Goal: which of 12 crystals that contain hafnium has a Debye temperature of 230.62 K, within 10.00 K? Debye temperature calculated one candidate at a time, with PET-MAD-S 1.6 in UPET. Known from earlier runs: the mean nearest-neighbour distance of each candidate. See the table.

```
candidate   structure  mean nearest-neighbour distance (Å)
BaHfBiAs          R3m                                 2.96
ZrHf3Si2N2         Pm                                 2.35
HfNbW2Mo2        Imm2                                 2.79
Hf2NbVN4          P-1                                 2.14
HfTaSiC           R3m                                 2.34
HfWO4            Pmmm                                 2.02
ZrHfCu           I4mm                                 2.81
HfNbGe2        P4/mmm                                 2.66
ZrHfB4           Immm                                 2.05
Hf3NbC2N2          Cm                                 2.25
ZrHfN2         P4/nmm                                 2.26
Zr2HfMoF12       R-3m                                 2.03
```

For crystals that contain hafnium, a larger mean nearest-neighbour distance mostly goes with a lower Debye temperature. That is from earlier results. We use it to pick the next candidate.

Began with ZrHfN2, which gives 517.81 K.

Too high. Next comes ZrHfCu, whose mean nearest-neighbour distance is larger at 2.81 Å. Its result is 272.03 K.

Linear estimate: mean nearest-neighbour distance near 2.90 Å. Nearest remaining candidate is BaHfBiAs, at 2.96 Å. Got 226.98 K.

This crystal is the one we wanted. Search done after three runs.